The question is at which biaxial strain in the (0001) plane the minimum direct gap of SnS2 (CdI2 type) reaches 3.19 eV, within 0.02 eV. We answer it with B3LYP calculations in PySCF 2.15.1. The atoms sit where a prior PBE+D3(BJ) relaxation put them. The available runs are at -1.6, -0.8, 0, +0.8 and +1.6 % only.

Run one, at 0 %: 2.92 eV. That is too low. One run does not tell us which way to go, so we try +1.6 % next and get 2.47 eV. The linear estimate from the last two runs is about −0.96 %. The nearest setting we can use is −0.8 %: 3.14 eV. Good direction, not there yet. Going further to −1.6 % gives 3.19 eV. That is within the tolerance, so the search stops here.